Which share of Si replaced by Ge gives MnSi (P2_13) a quasiparticle mass enhancement of 1.979, within 0.030? Runs with PBEsol+DMFT in w2dynamics 1.1.5 on the bands of Quantum ESPRESSO 7.5 are carried out until this is settled. Before the present calculations, all structures were relaxed with PBEsol. DMFT describes the paramagnet at 600 K. Only the settings 0, 25, 50, 75 and 100 % can be used in the calculations.

We begin at 100 % and obtain 2.725. An initial value above the target, obtained at the limit of the range, left settings on only one side to try. Next was 75 %: 2.170. The value moved toward the target without reaching it. Continuing in the same direction, 25 % gives 1.900. From the last two runs, a linear estimate gives about 40 %. The next run is made at 50 %, the setting closest to it, with the result 2.042. The settings 25 % and 50 % are neighbours, and the target of 1.979 lies between their results, but neither result is within the tolerance. The closer of the two is 50 %, with 2.042. A straight line between the two results reaches the target at about 39 %.